**Locating a target band gap within crystals with the wurtzite structure**

The question is which of 13 crystals with the wurtzite structure has a band gap equal to 3.5 eV to within 0.2 eV. Candidates are calculated one after another with G0W0@PBE, using ABINIT. The geometries are those obtained from an earlier relaxation with PBE.

For guidance, the previously known mean atomic mass of each candidate is listed.

| candidate | mean atomic mass (u) |
|---|---|
| LiI | 66.9 |
| BN | 12.4 |
| CdS | 72.2 |
| CuCl | 49.5 |
| SiC | 20.0 |
| ZnTe | 96.5 |
| MgTe | 76.0 |
| AlSb | 74.4 |
| InP | 72.9 |
| LiCl | 21.2 |
| CdTe | 120.0 |
| LiBr | 43.4 |
| GaP | 50.3 |

In earlier results for crystals with the wurtzite structure, crystals with a higher mean atomic mass mostly had a smaller band gap, and this is used to direct the search.

Candidate 1: LiBr. Calculated band gap: 7.3 eV.

To lower the result, ZnTe is chosen, whose mean atomic mass is higher (96.5 u). Its value is 1.8 eV.

The two most recent results, on a straight line, reach the target at a mean atomic mass of approximately 80.1 u. Calculated next: MgTe (76.0 u), with 3.5 eV.

The search is complete: the crystal sought has been identified after three runs.